This entry searches for the strain along [001] under uniaxial stress at which the isotopically pure lattice thermal conductivity at 300 K of SrTe (rock salt) is 10.1 W/(m K), allowing 0.1 W/(m K). PBEsol calculations in VASP supply the values. For reference, the settings that can be run are -3, -2, -1 and 0 %. Values in between cannot be computed directly.

I start at 0 %, which gives 9.7 W/(m K).
Only one direction is open now. The first run used the setting at the edge of the range and fell short, so the next run uses -1 %. Its result is 10.1 W/(m K).
This meets the target of 10.1 W/(m K) within the tolerance, which ends the search.